Lattice parameter a of ZnGe4S5 (I4/mmm) as a function of pressure

At what pressure does the lattice parameter a of ZnGe4S5 (I4/mmm) reach 3.76 Å, within 0.01 Å? Calculations with PBEsol in VASP are used to answer this. The available settings are limited to 0, 2, 4 and 6 GPa.

The first run, at 2 GPa, gives 3.72 Å. So far the value is too low. The next setting, 0 GPa, is chosen on the side indicated by the fact that pressure usually shortens the lattice parameters, and it gives 3.76 Å. The result lies within the tolerance, so the search stops here.